# Finding the biaxial strain in the (001) plane that gives Zr4HfTi3Si8 (Pm) the wanted volume per atom

For Zr4HfTi3Si8 (Pm), we look for the biaxial strain in the (001) plane at which the volume per atom comes to 16.36 Å³, allowing 0.04 Å³ either way. We use PET-MAD-S 1.6 in UPET for each calculation. The available settings are -1.5, -0.75, 0, +0.75 and +1.5 %, and runs can only be done at these values.

We start at 0 % and get 16.55 Å³. The value so far is too high. Since stretching a crystal usually gives it more volume, the next run uses -1.5 %, and it gives 16.17 Å³.

Following a straight line through the last two runs, the target should be at about -0.75 %. So we try -0.75 %, the nearest available setting, and get 16.36 Å³. This falls within the tolerance, so the search is finished.